The question is which of 10 crystals that contain aluminium has a minimum direct gap within 0.06 eV of 0.81 eV. r2SCAN calculations in VASP are done for one candidate at a time. The table below lists the mean nearest-neighbour distance of each candidate, taken from earlier calculations.

```
candidate           mean nearest-neighbour distance (Å)
KAlSiO4 (P6_3)                                   1.8264
AlGa3Sb2As2 (Pmm2)                               2.5430
Al3InSe6 (Cm)                                    2.4363
AlIn2N3 (I-4m2)                                  2.0389
AlB2Sb3 (I-4m2)                                  2.3765
AlAgHg2S4 (I-42m)                                2.3762
Al6PN5 (Cm)                                      1.9262
Al4AsP3 (Pm)                                     2.3781
Al2In4As5P (P3m1)                                2.5238
TiAl2PbO6 (I-42m)                                1.9695
```

Earlier results for crystals that contain aluminium show that those with a larger mean nearest-neighbour distance mostly have a smaller minimum direct gap. This was used to guide the choice. The search begins with TiAl2PbO6, which gives 1.46 eV. The value exceeds the target. Next is AlIn2N3, whose mean nearest-neighbour distance is larger, at 2.0389 Å. The result is 0.87 eV. This crystal is therefore the one that was looked for.